### Setting the density of Si (diamond) by adjusting the share of Si replaced by Ge

At which share of Si replaced by Ge does the density of Si (diamond) come to 2.369 g/cm³, within 0.100 g/cm³? This is determined here with r2SCAN+rVV10 calculations carried out in VASP 6.6.1. Only the settings 0, 25, 50, 75 and 100 % are available for the runs.

The initial run is made at 25 % and gives 3.155 g/cm³. With the value above the target and only one run available, it is not clear in which direction to proceed, so the setting is tried at 50 % as well. This gives 3.927 g/cm³. The direction of the last step was wrong, and so the next setting is taken on the other side. At 0 %, the calculation gives 2.328 g/cm³. This result lies close enough to the target, so no further runs are needed. By interpolation between the calculated results, exactly 2.369 g/cm³ would correspond to a setting of about 1.2 %.